Which share of Ga replaced by In gives ScGaN2 (P4/mmm) a volume per atom of 12.23 Å³, to within 0.08 Å³? We find out by calculating with PBE in Quantum ESPRESSO 7.5. We can only run calculations at 0, 33.3, 66.7 and 100 %, so those are the settings we have to work with.

Our first try is at 66.7 %, and it comes out at 11.76 Å³.

We're below the target, but with a single run we can't tell which direction helps. So we run at 100 % and get 12.28 Å³.

That is within the tolerance, so we stop here after two runs.

Reading between the runs, we'd reach exactly 12.23 Å³ at about 96.8 %.